We search among 12 films with (100) faces that contain phosphorus for a crystal with an electron affinity of 3.987 eV, within 0.040 eV. We calculate the electron affinity for one candidate at a time with PBE in VASP 6.6.1. Earlier calculations provide the band gap of each candidate, listed in the following table.

\begin{tabular}{lrrr}
\hline
candidate & crystal structure & film & band gap (eV) \\
\hline
GaPSe4(100) & I-4 & 12.0 Å & 1.3 \\
Al3AsP2(100) & Pmn2\_1 & 3.9 Å & 2.2 \\
Ga5Sb2As2P(100) & Imm2 & 4.2 Å & 1.3 \\
In5SbAs2P2(100) & Imm2 & 4.4 Å & 1.5 \\
AlGa2P2N(100) & Imm2 & 5.5 Å & 0.3 \\
Al2InAs2P(100) & Imm2 & 6.1 Å & 0.5 \\
Al2Ga3P5(100) & I-4m2 & 7.8 Å & 1.3 \\
LiP5(100) & Pna2\_1 & 5.3 Å & 0.7 \\
In3SbAsP(100) & Imm2 & 4.4 Å & 1.0 \\
In5As2P3(100) & Imm2 & 4.3 Å & 1.7 \\
Ga5SbP4(100) & Imm2 & 8.0 Å & 1.2 \\
GaInP2(100) & Pmn2\_1 & 6.1 Å & 1.2 \\
\hline
\end{tabular}

The choice of candidates follows a trend seen in earlier results for films with (100) faces that contain phosphorus. In these, a larger band gap usually comes with a smaller electron affinity. In5As2P3(100) comes first, with a calculated electron affinity of 3.554 eV. This is too low, so we turn to a crystal with a smaller band gap: Ga5SbP4(100), with a band gap of 1.2 eV, gives 3.982 eV. With this result inside the tolerance, the search identifies this crystal and concludes after two runs.